At which pressure the volume per atom of Al2SeS (P-6m2) comes to 21.691 Å³, within 0.090 Å³, is settled here by calculations with LDA in GPAW. Within this work, runs are possible at 0, 1, 2 and 4 GPa and at no other settings.

At 0 GPa, the first run yields 22.292 Å³. It is known that pressure lowers the volume per atom. With the present value too high, the next run therefore uses 2 GPa, which yields 21.149 Å³. Drawing a straight line through the last two results puts the target at about 1.1 GPa, so the next run is at 1 GPa, the nearest setting available. It gives 21.637 Å³. This is within the tolerance, so the search ends here.